Finding a crystal with the right minimum direct gap among films that contain nitrogen

Which of these 10 films that contain nitrogen has a minimum direct gap of 3.19 eV? We accept anything within 0.02 eV and check candidates one by one with PBE calculations in the unnamed plane-wave code.

From earlier calculations, we already know the mean nearest-neighbour distance of each candidate:

```
candidate          crystal structure                    film  mean nearest-neighbour distance (Å)
AlGaAsN(11-20)                  P3m1                   5.4 Å                                2.015
SiGeN2O(010)                      Cm                   4.5 Å                                1.692
AlGaPN(11-20)                    R3m                   3.5 Å                                1.904
Si2N2O(010)                   Cmc2_1                  11.1 Å                                1.660
Sc3Al2N5(100)                   C2/m                   3.5 Å                                1.993
YSc3Ga2In3N9(010)                  –  7 Å, Ga at the surface                                2.207
GaInN2(11-20)                    R3m                   5.1 Å                                1.952
Ga3InN4(010)                      Cm                   5.0 Å                                1.927
AlGa4InN6(010)                    Cm                   4.9 Å                                1.893
YScInN3(11-20)                  P3m1                   6.7 Å                                2.149
```

Earlier results give a useful rule for films that contain nitrogen: where the mean nearest-neighbour distance is larger, the minimum direct gap is mostly smaller. We let this guide the choice.

1. We begin with AlGa4InN6(010). The calculation gives 1.18 eV.
2. This is below the target. The next crystal is Si2N2O(010), whose mean nearest-neighbour distance of 1.660 Å is smaller. It gives 3.19 eV.

This is the one, so we stop the search here.